At which number of layers does the energy above the bulk of MoTeSe (R3m) reach 0.64 J/m², to within 0.01 J/m²? Calculations with PBE+D3(BJ) in VASP answer the question. The available runs cover 1, 2, 3 and 5 layers and nothing in between.

The search opens at 3 layers, where the result is 0.67 J/m². That is too high, and a single run does not show which way to go, so a second run follows at 1 layer. It gives 0.59 J/m². One result at 1 layer lies on one side of the target and one at 3 layers on the other, so we run at 2 layers in between and obtain 0.64 J/m². The value meets the target of 0.64 J/m² within the tolerance. The search is complete after three runs.